Among 13 crystals that contain aluminium, one with a formation energy of -0.254 eV/atom within 0.020 eV/atom is sought. The calculations use PET-OMat-S in UPET, one candidate at a time.

Listed here is mean nearest-neighbour distance for the candidates, as found in earlier calculations.

\begin{tabular}{lrr}
\hline
candidate & structure & mean nearest-neighbour distance (Å) \\
\hline
Al4Pd & Ccce & 2.5477 \\
Ti2AlC & P6\_3/mmc & 2.3057 \\
Al2Ga2As3N & Cm & 2.2136 \\
Al5FeCu4 & C2/m & 2.4487 \\
AlGa2SbN4 & P-4m2 & 1.9945 \\
Al3FeNi4 & Cmmm & 2.4785 \\
Al2RhIr & P3m1 & 2.5326 \\
AlIn4SbAs4 & P1 & 2.6050 \\
Al4Co2CuPt & P1 & 2.4306 \\
Sc2AlN3 & C2/m & 2.1387 \\
Al2GaIn2P5 & Cm & 2.4178 \\
Al5NiCu & R3m & 2.6087 \\
ScAlAs2 & P3m1 & 2.5243 \\
\hline
\end{tabular}

Among crystals that contain aluminium, a larger mean nearest-neighbour distance has mostly gone with a higher formation energy in earlier results, and the choice here follows this.

For the first candidate, Al5NiCu, the formation energy comes out at -0.153 eV/atom. Since the result is above the target, Al4Pd is chosen next for its smaller mean nearest-neighbour distance of 2.5477 Å. Its result is -0.248 eV/atom. Being within the tolerance, this crystal concludes the search.